This page tracks a search among 13 crystals that contain molybdenum. The goal is a formation energy of -0.63 eV/atom, give or take 0.03 eV/atom. Candidates are calculated one by one with PBE+D3(BJ) in VASP 6.6.1.

For each candidate, the volume per atom is known from earlier calculations. The table lists these values.

```
candidate,structure,volume per atom (Å³)
VWMo2S8,P3m1,17.097
W2Mo2SeS7,Cm,17.663
Mo2Sn2Se7S,Pm,22.355
Ti2WMoS8,P3m1,17.790
NbMoSn2S8,Pmm2,20.410
ReMo3Te4S4,Pm,20.370
TaWMoS6,Cm,17.585
WMo3Te7S,Pm,23.562
VW2MoSe8,P-6m2,19.679
Mo2Se3S,P2/m,19.123
Mo4SeS7,Cm,17.576
W3MoTe2SeS5,Pm,19.584
TaMoTe2S2,P3m1,21.203
```

For crystals that contain molybdenum, earlier results link volume per atom and formation energy. A larger volume per atom usually means a higher formation energy. The choice follows that link.

The first candidate is Mo2Sn2Se7S. Its formation energy comes out as -0.35 eV/atom. This is too high. So we pick a crystal with a smaller volume per atom: ReMo3Te4S4, at 20.370 Å³. It gives -0.50 eV/atom. A linear estimate from the last two points suggests a volume per atom near 18.650 Å³. The closest remaining crystal is Mo2Se3S, at 19.123 Å³. The result is -0.76 eV/atom. A straight line through the last two points hits the target near a volume per atom of 19.747 Å³. The best remaining match is VW2MoSe8, at 19.679 Å³. Its result is -0.62 eV/atom. This is the crystal the search was after. It took four runs to find it.